For 10 crystals of space group R-3m that contain fluorine, the shear modulus is computed candidate by candidate with PET-MAD-S 1.6+D3(BJ) in UPET until one reaches 30.26 GPa within 0.50 GPa.

Earlier calculations give the formation energy of each candidate:

| candidate | formation energy (eV/atom) |
|---|---|
| NaYF4 | −4.000 |
| NaAsF4 | −2.324 |
| BaSr3F8 | −4.288 |
| CaPbF4 | −3.432 |
| RbYF4 | −4.036 |
| La2SeCl2F2 | −3.403 |
| RbLaF4 | −4.033 |
| LiBiF4 | −2.676 |
| CsYF4 | −4.011 |
| SrPbI2F2 | −2.469 |

Earlier results for crystals of space group R-3m that contain fluorine show that a higher formation energy mostly accompanies a lower shear modulus. This trend guides the choice of candidates. The first candidate, La2SeCl2F2, gives a shear modulus of 25.56 GPa. The last value lies below the target. Moving to a lower formation energy, NaYF4 (−4.000 eV/atom) is calculated, and 38.46 GPa is obtained. Assuming a straight line through the last two results, the target lies at a formation energy of about −3.621 eV/atom. CaPbF4 (−3.432 eV/atom) is closest and yields 29.99 GPa. As this result lies within tolerance of the target value, this crystal is the one sought.